## Search over share of Cd replaced by Zn for the lattice parameter a of CdTe (zinc blende)

Target: a lattice parameter a of 6.100 Å for CdTe (zinc blende), to within 0.020 Å. Variable: share of Cd replaced by Zn. Calculations: LDA, VASP 6.6.1. Calculations are available only at 0, 25, 50, 75 and 100 %.

Run 1: 0 %, result 6.422 Å.

Run 1 was placed at a boundary setting and returned a value above the target. All remaining candidates lie on one side of it. The next run, at 25 %, returned 6.317 Å.

A straight line through the last two results puts the target near 77 %. At 75 %, the nearest setting available, the value is 6.110 Å.

This meets the target: at 75 %, the value is 6.110 Å. The search took three runs.